Setting the in-plane stress of MgSiAs2 (I-42d) through the choice of biaxial strain in the (001) plane

At which biaxial strain in the (001) plane does the in-plane stress of MgSiAs2 (I-42d) come to 1.15 GPa, within 0.20 GPa? This is determined with B3PW91 in VASP. Runs exist for -3, -1.5, +1.5 and +3 % and for no other setting.

At -3 %, the first run yields -2.60 GPa. As more stretching needs more tensile stress and the result so far is too low, the search moves to -1.5 %, giving -1.23 GPa. A straight line through the last two runs reaches the target at about +1.1 %. The nearest available setting, +1.5 %, gives 1.11 GPa. The result matches the target of 1.15 GPa within tolerance, and no further runs are needed.